## Which of the crystals that contain iron has the wanted elastic constant C33?

Out of 10 crystals that contain iron, which one has an elastic constant C33 of 336 GPa (within 9 GPa)? To find out, we calculated the elastic constant C33 for the candidates one after the other, using SevenNet-l3i5 in SevenNet 0.13.0. Earlier calculations give us the volume per atom of each candidate, listed in the following table.

```
candidate,volume per atom (Å³)
BaHfFe2O6 (R3),12.91
MnFeNi2 (P-6m2),10.76
FeCoSi4 (R-3m),12.89
Sc2MnFeSi2 (P-4m2),16.05
FeCo12Ir (R-3),11.21
Fe3NiPtRu (P4mm),12.71
V2FeRu (P4/mmm),12.76
CdFeIrPb (P4mm),17.87
FeCoNi (I4mm),10.91
Fe2RuBiO6 (R3),12.29
```

Our choice was guided by earlier results for crystals that contain iron, where those with a larger volume per atom mostly have a lower elastic constant C33.

We started with BaHfFe2O6, which gives 158 GPa. That falls short of the target. Moving to a smaller volume per atom, we tried MnFeNi2 at 10.76 Å³, which gives 512 GPa. Drawing a straight line through the two latest results, we expect the target near a volume per atom of 11.83 Å³. The closest remaining candidate is Fe2RuBiO6 at 12.29 Å³, which gives 164 GPa. From a straight line through the last two results, the target lies at a volume per atom of about 11.53 Å³. The nearest candidate left is FeCo12Ir, with 11.21 Å³, giving 332 GPa. This crystal fits the target of 336 GPa, and the search ends after four runs.